Aim: among 15 crystals that contain sulfur, find one with a density of 4.92 g/cm³, within 0.20 g/cm³. Candidates are calculated one by one with LDA in SIESTA.

The mean atomic mass of each candidate is already known and is listed below.

| candidate | structure | mean atomic mass (u) |
|---|---|---|
| RbNaS | P4/nmm | 46.84 |
| Mg3Zn3Se5S | Cm | 58.00 |
| PtS2 | P6_3mc | 86.40 |
| NbPtS4 | P2/m | 69.37 |
| ZrW2S6 | P3m1 | 72.36 |
| Mg2Sn2SeS3 | Cm | 57.65 |
| Zn6Te3SeS2 | P31m | 76.51 |
| PtSnSe2S2 | P2/m | 89.31 |
| Hg4TeSe2S | Cm | 140.00 |
| NbVS4 | P-6m2 | 45.35 |
| CdZnS2 | P-6m2 | 60.48 |
| Pb8Se7S | Pmmm | 140.15 |
| BaS | rock salt | 84.70 |
| Zn3Cd2Se2S3 | R3m | 67.51 |
| WTeS | P-3m1 | 114.50 |

Earlier results suggest a rule for crystals that contain sulfur. Those with a higher mean atomic mass mostly show a higher density, and the next candidate is picked accordingly.

ZrW2S6 is calculated first and gives 6.76 g/cm³. Too high. The next candidate should have a lower mean atomic mass, so NbVS4 (45.35 u) is tried. It gives 4.38 g/cm³. A straight line through the two latest results meets the target at a mean atomic mass of about 51.48 u. RbNaS (46.84 u) is the nearest still untried, and it gives 3.01 g/cm³. RbNaS does not follow the guide: its result is further off. Mean atomic mass alone does not decide the matter, and the search continues. Since the value is too low, NbPtS4 is chosen for its higher mean atomic mass of 69.37 u. Its result is 6.31 g/cm³. Joining the last two points with a straight line gives a mean atomic mass near 59.88 u. CdZnS2, with 60.48 u, is nearest among the rest and gives 4.80 g/cm³. This crystal is the one sought. The search is complete after five runs.